Runs with MACE-MPA-0 in MACE 0.3.16 search for the biaxial strain in the (001) plane that brings the volume per atom of MnFeCo3Pd3 (P4mm) to 13.514 Å³, within 0.010 Å³. The available settings are -0.8, 0, +0.8 and +1.6 %, and nothing in between can be run.

Run one: +0.8 %, giving 13.434 Å³.

Because stretching a crystal usually gives it more volume, a value that is too low calls for a move toward +1.6 %. There the result is 13.511 Å³.

Here the search ends, since the result is within the tolerance.